### Calcium-doped crystals that contain oxygen: search by change in volume per atom

Among 9 calcium-doped crystals that contain oxygen, one with a change in volume per atom of -1.6 % (tolerance 0.1 %) is wanted. Candidates are calculated singly with r2SCAN in the unnamed code. Known values of distance to the site's neighbours from earlier calculations are collected here for all candidates.

| candidate | crystal structure | defect | mean distance to neighbours (Å) |
|---|---|---|---|
| LaNiO3 | R-3c | Ca-doped, cell of 40 atoms | 2.616 |
| Sr6TaO8 | Fm-3m | Ca-doped, cell of 30 atoms | 2.474 |
| ZrO2 | P2_1/c | Ca-doped, cell of 24 atoms | 2.339 |
| YNbO4 | P2/c | Ca-doped, cell of 24 atoms | 2.428 |
| LiLa2FeO6 | R-3 | Ca-doped, cell of 40 atoms | 2.624 |
| Ba4Zr3O10 | I4/mmm | Ca-doped, cell of 34 atoms | 2.772 |
| YTaO4 | C2/c | Ca-doped, cell of 24 atoms | 2.421 |
| Sr3V2O8 | R-3m | Ca-doped, cell of 52 atoms | 2.484 |
| LaAlO3 | R-3c | Ca-doped, cell of 40 atoms | 2.689 |

For calcium-doped crystals that contain oxygen, earlier results link a larger distance to the site's neighbours to a smaller change in volume per atom in most cases. This trend guides which candidate is tried next.

The first candidate is Ca-doped ZrO2, with a change in volume per atom of 2.2 %. Since the value is too high, we choose Ca-doped Ba4Zr3O10, whose distance to the site's neighbours is larger at 2.772 Å. The result is -1.6 %. This crystal matches the target of -1.6 %, and the search ends after two runs.